**Selecting from crystals of space group R3 by elastic constant C44**

This search looks for a crystal with an elastic constant C44 of 66 GPa, within 3 GPa, among 11 crystals of space group R3. The elastic constant C44 is calculated with PBEsol in the unnamed plane-wave code, one candidate at a time.

For each candidate, the volume per atom is already known from earlier calculations. The table shows these values.

| candidate | volume per atom (Å³) |
|---|---|
| ZnIn2SnO6 | 12.05 |
| Sc2FeCoO6 | 10.27 |
| Ga7As6P | 22.26 |
| Mg2TiGeSe6 | 22.19 |
| TaWMoN3 | 10.20 |
| LaSc2GaO6 | 11.87 |
| Sc2GaInO6 | 11.31 |
| Mg6Se5S | 25.51 |
| Li7SbO6 | 9.23 |
| TiZn2PbO6 | 11.19 |
| Zr3Si3N8 | 11.65 |

The choice of candidates is guided by earlier results for crystals of space group R3. In these, the elastic constant C44 is mostly lower when the volume per atom is larger.

The first candidate is ZnIn2SnO6. Its elastic constant C44 comes out as 49 GPa.

The value falls short of the target. A crystal with a smaller volume per atom is chosen next: Li7SbO6, at 9.23 Å³. It gives 71 GPa.

The linear estimate through the last two points is a volume per atom of about 9.87 Å³. No remaining candidate matches it exactly. TaWMoN3 is nearest, at 10.20 Å³, and gives 164 GPa.

TaWMoN3 breaks the expected tendency. Its result is further from the target than before. The volume per atom is therefore not the only factor. Since the value is too high, the next crystal needs a larger volume per atom. LaSc2GaO6 has a volume per atom of 11.87 Å³. Its calculated value is 67 GPa.

This crystal is the one that was looked for. The search ends here.